With PBE in the unnamed plane-wave code, the electron affinity of 10 films that contain phosphorus is calculated in turn to find one within 0.040 eV of 3.808 eV.

Earlier calculations give the band gap of each candidate:

<table>
<tr><th>candidate</th><th>crystal structure</th><th>film</th><th>band gap (eV)</th></tr>
<tr><td>Ga6Sb2AsP3(100)</td><td>C2</td><td>6.1 Å</td><td>0.5</td></tr>
<tr><td>AlP(110)</td><td>zinc blende</td><td>15.6 Å</td><td>1.3</td></tr>
<tr><td>AlGaPN(11-20)</td><td>R3m</td><td>7.0 Å</td><td>0.7</td></tr>
<tr><td>InP(110)</td><td>zinc blende</td><td>16.9 Å</td><td>0.9</td></tr>
<tr><td>Al4SbAsP2(11-20)</td><td>R3m</td><td>4.1 Å</td><td>2.0</td></tr>
<tr><td>AlGa2AsP2(11-20)</td><td>P3m1</td><td>3.9 Å</td><td>1.9</td></tr>
<tr><td>Ga4SbAsP2(11-20)</td><td>R3m</td><td>6.1 Å</td><td>0.3</td></tr>
<tr><td>In2AsP(11-20)</td><td>R3m</td><td>6.4 Å</td><td>0.6</td></tr>
<tr><td>MgGeP2(010)</td><td>Pna2_1</td><td>8.2 Å</td><td>1.4</td></tr>
<tr><td>CoP2(010)</td><td>P2_1/c</td><td>5.5 Å</td><td>0.4</td></tr>
</table>

Among films that contain phosphorus, a larger band gap mostly goes with lower values of electron affinity, according to earlier results. The search uses this. The search starts with Ga6Sb2AsP3(100): 4.573 eV. The value is too high, so MgGeP2(010) is tried next for its larger band gap of 1.4 eV. It gives 4.107 eV. A linear estimate from the last two results points to a band gap of about 2.0 eV. The nearest remaining candidate is Al4SbAsP2(11-20), at 2.0 eV, which gives 3.689 eV. Linear estimate from the last two results: a band gap of about 1.8 eV. Next is AlGa2AsP2(11-20), nearest at 1.9 eV, giving 3.692 eV. No untried candidate has a band gap between 1.4 eV and 1.9 eV, the range indicated by the results and the search rule. The search therefore ends without a hit. Of the crystals tried, AlGa2AsP2(11-20) came closest, at 3.692 eV.